The aim is a mean nearest-neighbour distance of 2.6049 Å for ZnCdTeSe (Pmm2), within 0.0010 Å, and the setting to vary is the biaxial strain in the (100) plane. Each run is a PBE calculation in VASP. The runs I have available cover -2.4, -1.6, -0.8 and 0 % and nothing in between.

To start, I take 0 % and get 2.6124 Å. So far the result is too high, and I know that stretching a crystal usually moves its atoms apart. That points me to −0.8 %. It gives 2.6054 Å. This is close enough to the target of 2.6049 Å, and the search ends after two runs.